Selection of a crystal from single layers by its effective electron mass

The search is for a crystal among 11 single layers whose effective electron mass is 0.999 mₑ within 0.030 mₑ. Calculations with r2SCAN+D3(BJ) in the unnamed code are done for one candidate at a time.

Earlier calculations provide band gap for all candidates, as summarised below.

| candidate | band gap (eV) |
|---|---|
| Hg3AsSe3SI | 2.157 |
| Cu2SO4 | 2.412 |
| GeBiTe3 | 1.364 |
| Nb2SeS3Br4 | 1.691 |
| PbF4 | 3.503 |
| ZnSnSe2 | 1.541 |
| Ga2TeSe | 1.745 |
| Zr2HfSe6 | 0.883 |
| LuBiS2O | 0.988 |
| In2Se3 | 1.694 |
| ScSiSe3 | 1.628 |

Among single layers, band gap and effective electron mass mostly rise together according to earlier results. This trend was used to pick the next candidate.

Starting with Zr2HfSe6, a value of 0.397 mₑ is found. This is too low, so a crystal with a larger band gap is taken next: Hg3AsSe3SI, with a band gap of 2.157 eV. It gives 0.428 mₑ. The value is too low. A candidate with a larger band gap, PbF4 at 3.503 eV, was calculated next and yields 0.979 mₑ. The result lies within tolerance, so this is the crystal being searched for.